## Setting the band gap of NaCl (rock salt) through the share of Cl replaced by Br

Which share of Cl replaced by Br brings the band gap of NaCl (rock salt) to 4.37 eV? We accept anything within 0.04 eV. To find out, we run PBEsol in GPAW 26.7.0. The catch is that runs exist for 0, 25, 50, 75 and 100 % and for nothing in between.

First try: 0 %. That gives 5.05 eV. With the extreme setting yielding an excessive value in the first run, the remaining candidates all lie on a single side. The subsequent calculation at 50 % returns 4.49 eV. The trend is right. We just need more of it, so we run at 100 %. That gives 4.08 eV. The last two runs define a straight line. That line reaches the target around 65 %. So we go to 75 %, which gives 4.28 eV. So no available setting meets the target of 4.37 eV. The neighbours 50 % and 75 % bracket it. Both results miss the tolerance. The nearer one is 75 %, giving 4.28 eV. A linear estimate puts the target at about 64 %.